To identify the share of Si replaced by V giving a density of 7.90 g/cm³ (tolerance 0.01 g/cm³) for ZrRuSi (P-62m), we performed PET-MAD-S 1.6 calculations in UPET at several settings. Runs are available at 0, 33.3, 66.7 and 100 % and at no other settings.

A calculation at 100 % gives a value of 7.99 g/cm³.
Since the first run was made at an extreme setting and the value obtained was too high, the remaining settings all lie on one side. Of these, 33.3 % is the next, and it gives 7.78 g/cm³.
The last two values, joined by a straight line, point to about 71 %. Since 66.7 % is the closest available setting, it was used next and gives 7.90 g/cm³.
This meets the target within the tolerance, and the search is therefore complete.